Task: find which of 14 crystals that contain vanadium has a density of 7.224 g/cm³, within 0.200 g/cm³. The density is calculated for one candidate at a time with r2SCAN+SOC in the unnamed plane-wave code. Values of mean atomic mass, available for all candidates, are given in the following table.

```
candidate     structure  mean atomic mass (u)
TaVC2              R-3m                 63.98
V5Au               Cmmm                 75.28
V3Al2WC2           P3m1                 51.83
Ti3VC4           I4/mmm                 30.32
Ta2V2Si4As3P       I4mm                 69.32
VW2Si6             Fmmm                 65.24
V5Al               Cmmm                 46.95
V7Rh              Im-3m                 57.44
Zr3VC4             Cmmm                 46.58
ZrV3N4           I4/mmm                 37.51
VMoN               Imma                 53.63
Nb2V3Mo            R-3m                 72.43
VIrRuGe            P4mm                104.22
ZrV2C              Cmcm                 51.28
```

In earlier results for crystals that contain vanadium, mean atomic masses and densities mostly moved in the same direction: a higher mean atomic mass, a higher density. This trend guides the selection here.

TaVC2 is calculated first and gives 10.552 g/cm³.

Above target. The next candidate, Ti3VC4, has a lower mean atomic mass of 30.32 u and returns 5.143 g/cm³.

Fitting a straight line to the last two results gives a mean atomic mass near 43.27 u. Zr3VC4, with 46.58 u, is closest among those left and returns 6.440 g/cm³.

Linear estimate from the last two points: mean atomic mass about 56.41 u. The closest remaining candidate is V7Rh, at 57.44 u, which yields 7.239 g/cm³.

V7Rh meets the target with 7.239 g/cm³, after four runs.